To find the biaxial strain in the (0001) plane at which InN (wurtzite) has a maximum zone-centre phonon frequency without LO shift of 543 cm⁻¹ (within 2 cm⁻¹), I did a series of PBE runs with CP2K 2026.2. We can run at -2.25, -1.5, -0.75 and 0 %, but not at anything in between or beyond those.

The first run, at 0 %, gave 538 cm⁻¹. The first run used a setting at one end of the range, and its result was too low. That leaves only the settings on one side, so I tried -0.75 % next, which gave 547 cm⁻¹. None of the available settings gets within the tolerance. The target of 543 cm⁻¹ sits between the results for -0.75 % and 0 %, adjacent settings, and the better of them is -0.75 % with 547 cm⁻¹. A linear interpolation suggests the target would be reached at about -0.42 %.